Biaxial strain in the (001) plane required for a target band gap in ZrHf3Se2S6 (Pm)

Goal: a band gap of 0.57 eV for ZrHf3Se2S6 (Pm), within 0.01 eV, set by biaxial strain in the (001) plane. All runs are PBE+D3(BJ) calculations in VASP. The answer must come from runs at 0, +1.5, +3 and +4.5 %, since these are the only settings that can be computed.

Run 1 is at +1.5 %: 0.63 eV. The result exceeds the target. A second run at +3 %, to find the direction, gives 0.68 eV.

The last two runs, joined by a straight line, meet the target at roughly -0.3 %. The next run is at 0 %: 0.57 eV. The result lies within the tolerance, and no further runs are needed.